**Finding the biaxial strain in the (100) plane at which PbZrO3 (P4mm) reaches a target strain normal to the plane**

Calculations at the PBE level in GPAW were used to locate the biaxial strain in the (100) plane at which PbZrO3 (P4mm) attains a strain normal to the plane of −1.0 %, to within 0.1 %. Runs can be carried out only at -1.5, -0.75, +0.75 and +1.5 %, with no intermediate settings.

A first calculation at −0.75 % gives a value of 0.5 %. It is known that a crystal that is stretched in a plane usually gets thinner across it. As the value reached so far is too high, the search moves to the side this points to, where +1.5 % gives −1.0 %. This value is within the tolerance, so the search ends after two runs.